We search 9 crystals that contain magnesium for a mean nearest-neighbour distance of 2.789 Å, within 0.040 Å, calculating one candidate after another with PBE in SIESTA.

We already have the mean atomic mass of each candidate, shown below.

\begin{tabular}{lrr}
\hline
candidate & structure & mean atomic mass (u) \\
\hline
Mg2NbBiN4 & I-4m2 & 51 \\
MgCu2SnS4 & I-4 & 50 \\
MgSiO3 & C2/m & 20 \\
Mg2Hg3Te4Se & Imm2 & 124 \\
Li2MgC2O6 & R-3 & 14 \\
MgZn2CdO4 & P-42m & 41 \\
LuMgHg2 & Heusler & 150 \\
Mg3ZnO4 & C2/m & 25 \\
Ca2MgP2O8 & R-3m & 23 \\
\hline
\end{tabular}

The choice follows a trend seen for crystals that contain magnesium. Earlier results show that a higher mean atomic mass mostly comes with a larger mean nearest-neighbour distance. The first candidate is Ca2MgP2O8, and its mean nearest-neighbour distance comes out as 1.710 Å. Since that is too low, we choose LuMgHg2, with a higher mean atomic mass of 150 u, and obtain 3.016 Å. Fit a straight line to the last two results and the target falls at a mean atomic mass of roughly 128 u. We take Mg2Hg3Te4Se, with 124 u, and get 2.771 Å. This is the crystal we were after, found after three runs.